Among 10 films with (010) faces that contain arsenic, which one reaches an ionisation energy of 5.17 eV within 0.02 eV? The ionisation energy is calculated for a single candidate at a time, using PBEsol in VASP.

The following table summarises what earlier calculations tell us about the band gap of each candidate.

```
candidate,crystal structure,film,band gap (eV)
AlAuAsBr(010),Cc,18.2 Å,1.645
Ga6As5P(010),Cm,17.9 Å,0.793
AlGa3As3P(010),Cm,4.0 Å,1.644
AlGa2In2As5(010),Cm,6.2 Å,0.356
Ga3InAs4(010),Cm,8.2 Å,1.321
Ga4Sb2AsP(010),Cm,8.3 Å,0.760
Al2BAs2P(010),–,"11 Å, P at the surface",0.573
Al2In2As3P(010),Cm,10.3 Å,0.815
Ga3SbAsP(010),Cm,8.1 Å,0.852
Al2BAs3(010),Imm2,17.1 Å,0.423
```

Within films with (010) faces that contain arsenic, earlier results show the band gaps and ionisation energies mostly rising together, with a larger band gap usually meaning a higher ionisation energy. This is what guides our choice. The first candidate is Ga3SbAsP(010), and its ionisation energy comes out as 4.93 eV. Since this falls short, the next candidate should have a larger band gap. We take Ga3InAs4(010), with 1.321 eV, and get 5.16 eV. Its value matches the target of 5.17 eV within the tolerance, so this is the crystal the search was meant to find.